Searching crystals with the fluorite structure for a target density

The aim is to find, among 12 crystals with the fluorite structure, a crystal with a density of 7.400 g/cm³, accepted within 0.300 g/cm³. Each candidate is calculated separately with MS2, using VASP. The candidates are listed below together with their mean atomic mass, which does not need to be calculated.

```
candidate  mean atomic mass (u)
PtSn2                       144
AuSn2                       145
SrH2                         30
SnO2                         50
PbF2                         82
CeO2                         57
SnF2                         52
LaH2                         47
SrCl2                        53
ZrO2                         41
HfO2                         70
GeSn2                       103
```

In earlier results for crystals with the fluorite structure, the density mostly rises with the mean atomic mass, so that a higher mean atomic mass goes with a higher density. The candidates are chosen accordingly. The first calculation is for HfO2. Its density comes out as 11.025 g/cm³. The result is above the target. The search therefore moves to a crystal with a lower mean atomic mass, SrH2 (30 u), which gives 2.960 g/cm³. By a straight line through the two latest results, the target lies near a mean atomic mass of 52 u. So next is SnF2, at 52 u: 5.390 g/cm³. The last result falls short of the target, so CeO2 is calculated next, with a higher mean atomic mass of 57 u. It gives 7.203 g/cm³. The search is complete after four runs, because this crystal matches the target within the tolerance.